### Search for a target mean nearest-neighbour distance among crystals that contain tungsten

The aim was to find which of 13 crystals that contain tungsten has a mean nearest-neighbour distance of 1.978 Å, within 0.010 Å. Candidates were calculated one after another using PBE in GPAW. The mean atomic mass of each candidate is already known and is listed below.

| candidate | mean atomic mass (u) |
|---|---|
| AlCo6W (P-6m2) | 71 |
| W3Mo (P4_2/mmc) | 162 |
| WMoSi4 (P4/nmm) | 65 |
| AgW (CsCl type) | 146 |
| NbW (R-3m) | 138 |
| Ba2WTeO8 (I-4) | 60 |
| TaW6 (I4/mmm) | 183 |
| Ta3Ru5W2 (P2/m) | 142 |
| RuW3 (P2/m) | 163 |
| TaNbW2 (Pmmm) | 160 |
| TaV2W (Heusler) | 117 |
| TaWSiGe (Pmm2) | 116 |
| W5Mo2 (C2/m) | 159 |

Earlier results for crystals that contain tungsten show that those with a higher mean atomic mass mostly have a larger mean nearest-neighbour distance. This trend guides the choice of candidates. The first calculation, for Ta3Ru5W2, gave 2.639 Å. The last result exceeded the target. We therefore moved to a lower mean atomic mass and calculated Ba2WTeO8 (60 u), obtaining 1.978 Å. It is therefore the crystal that was looked for. The search required two runs.